### Solution: a crystal among crystals that contain magnesium with a set band gap

Problem: find a crystal among 14 crystals that contain magnesium with a band gap of 1.124 eV, within 0.100 eV. Method: calculate the band gap with PBE in Quantum ESPRESSO 7.5, candidate by candidate.

Earlier calculations give the formation energy of each candidate, as listed in the table below.

```
candidate,structure,formation energy (eV/atom)
MgCd2TeSe2,P3m1,-0.71
Mg2SO,P4/mmm,-1.72
Mg3Zn4Se5S2,R3m,-0.96
MgB2,P6/mmm,-0.13
MgZn5O6,P31m,-1.62
MgPbSe2,I4/mcm,-0.77
Mg5ZnO6,P31m,-2.43
Mg3Cd5O8,Pm,-1.58
Mg2ScGa3O8,Cm,-2.33
Mg2MnB6,C2/m,-0.15
Mg5Te2SeS2,I-4m2,-1.14
Mg3PbF8,Cmmm,-3.04
Mg3Zn5O8,C2,-1.85
MgOsO3,R-3,-1.50
```

The choice is guided by earlier results for crystals that contain magnesium, in which a higher formation energy mostly comes with a smaller band gap.

We begin with MgOsO3. Its band gap comes out as 0.000 eV.

Since the value is too low, we choose Mg2ScGa3O8, whose formation energy is lower, at −2.33 eV/atom. Its result is 2.548 eV.

A linear estimate based on the last two results points to a formation energy of about −1.87 eV/atom. We take Mg3Zn5O8, whose formation energy of −1.85 eV/atom is closest among those left, and get 1.711 eV.

A straight line through the last two results puts the target at a formation energy of about −1.51 eV/atom. Among the remaining candidates, Mg3Cd5O8 comes nearest, with −1.58 eV/atom, and gives 0.623 eV.

The linear estimate from the last two results is a formation energy of about −1.70 eV/atom. Of the crystals left, Mg2SO, at −1.72 eV/atom, is nearest, and it gives 3.050 eV.

Too high. A higher formation energy should help, so the next candidate is MgZn5O6, with a formation energy of −1.62 eV/atom. It gives 1.155 eV.

Its value matches the target of 1.124 eV within the tolerance, and the search stops after six runs.